### Matching a target mean nearest-neighbour distance of SnPbBr4 (single layer) through adjustment of the share of Br replaced by I

For SnPbBr4 (single layer), the share of Br replaced by I is to be found at which the mean nearest-neighbour distance equals 3.038 Å within 0.010 Å. To this end, a series of calculations is performed in UPET with PET-OMat-S. Runs were possible at 0, 50, 87.5 and 100 % only, and the discussion below is confined to these settings.

At 50 %, the initial calculation yields a value of 3.113 Å.

The value lies above the target. To establish the direction of the dependence, the calculation is repeated at 0 %, where the result is 3.042 Å.

This lies within the tolerance, and the search therefore ends after two runs.